Crystals of four elements: a search on minimum direct gap

We look for a crystal among 10 crystals of four elements with a minimum direct gap of 0.48 eV. A deviation of up to 0.10 eV is accepted. Each candidate is calculated separately with VASP at the r2SCAN level.

Earlier calculations cover the mean nearest-neighbour distance of each candidate. The values are collected in this table.

```
candidate	mean nearest-neighbour distance (Å)
ZrHf2TiO8 (Cm)	2.006
CsSnIBr2 (P4/mmm)	3.206
Al2InBP4 (Cm)	2.208
BaTiSi3O9 (P-6c2)	1.723
Cd2Pb6Se5S3 (Pm)	2.936
Mg2HfTiO6 (Fm-3m)	2.095
La2Sc2N3F3 (Pm)	2.211
Y2ScGaO6 (R3)	2.079
BaAl2SnO6 (R32)	1.990
LaYNb2O8 (P2)	1.982
```

The choice is guided by earlier results for crystals of four elements. They show that a larger mean nearest-neighbour distance mostly comes with a smaller minimum direct gap.

1. First up is BaAl2SnO6, with a minimum direct gap of 0.85 eV.
2. Too high. We move to a larger mean nearest-neighbour distance and try Mg2HfTiO6 (2.095 Å). The result is 1.92 eV.
3. Mg2HfTiO6 went the wrong way. The mean nearest-neighbour distance alone does not decide the outcome. Since the value is too high, we look for a larger mean nearest-neighbour distance. La2Sc2N3F3 has 2.211 Å. It gives 2.38 eV.
4. The rule of thumb fails for La2Sc2N3F3. Its result moved away from the target, so the mean nearest-neighbour distance is not the whole story. Since the value is too high, we look for a larger mean nearest-neighbour distance. Cd2Pb6Se5S3 has 2.936 Å. It gives 0.88 eV.
5. From a linear estimate, the target sits at a mean nearest-neighbour distance of about 3.129 Å. CsSnIBr2 (3.206 Å) is the closest candidate left. We get 0.47 eV.

The result is close enough to the target. So this crystal is the one we wanted.